# Finding the biaxial strain in the (001) plane that gives GeSnN2 (Ima2) a target band gap

This workflow looks for the biaxial strain in the (001) plane that brings the band gap of GeSnN2 (Ima2) to 1.17 eV, with a tolerance of 0.01 eV. The calculations use HSE06@PBE in GPAW. The crystal structures used here were relaxed beforehand with PBEsol. No run can be made at settings other than 0, +0.5, +1 and +1.5 %.

The first run, at 0 %, gives 1.09 eV. The first run used the setting at one end of the available range, and its result was too low. Only settings on one side of it remain, so the next run uses +0.5 %, which gives 1.13 eV.

The last two results define a straight line that reaches the target at about +1.00 %. Since the closest setting available is +1 %, the next run uses it and gives 1.17 eV. That is close enough to the target of 1.17 eV, and the search stops after three runs.

All of the runs from the steps above are collected here in the order they were carried out.

```
strain (%)  band gap (eV)
0                    1.09
0.5                  1.13
1                    1.17
```